Calculations with PBEsol in VASP are used to find at which pressure the density of Li3Ag2F5 (I4/mmm) comes to 5.709 g/cm³, within 0.020 g/cm³. The choice of setting is limited to 0, 1.5, 3, 4.5 and 6 GPa.

We start at 3 GPa. The result is 5.518 g/cm³.

So far the value is too low. We know that pressure raises the density. The search therefore moves to 4.5 GPa and obtains 5.611 g/cm³.

A straight line through the last two runs reaches the target at about 6.1 GPa. The nearest available setting is 6 GPa. It gives 5.699 g/cm³.

This value is within the tolerance of the target. The search took three runs in total.